**Which share of In replaced by Ga gives AlIn3O6 (R3) the mean nearest-neighbour distance we want?**

For AlIn3O6 (R3), which share of In replaced by Ga gives a mean nearest-neighbour distance of 1.955 Å, within 0.004 Å? I find out by running PBEsol calculations in ABINIT 10.8.3. I can only run the calculations at 0, 33.3, 66.7 and 100 %, so the answer must be picked from these settings.

My first run, at 66.7 %, gives 1.935 Å. This is too low, and one run does not tell me which way to go. So I make a second run at 100 %, which gives 1.906 Å. The linear estimate from the last two runs is about 44 %. I use 33.3 %, the nearest available setting, which gives 1.957 Å. That is within the tolerance, which ends the search.